We look for the biaxial strain in the (0001) plane that gives LiScS2 (R-3m) a band gap of 1.02 eV, within 0.02 eV, using PBEsol calculations in the unnamed plane-wave code. The available runs cover -3, -2, -1 and 0 % and nothing in between.

The first run, at 0 %, gives 1.33 eV.

The search began at one boundary of the settings, where the value proved too high. Moving to the only side left, it tries −1 % and finds 1.23 eV.

A straight line through the last two runs reaches the target at about −3.1 %. The nearest available setting is −3 %, which gives 1.01 eV.

This lies close enough to the target to end the search.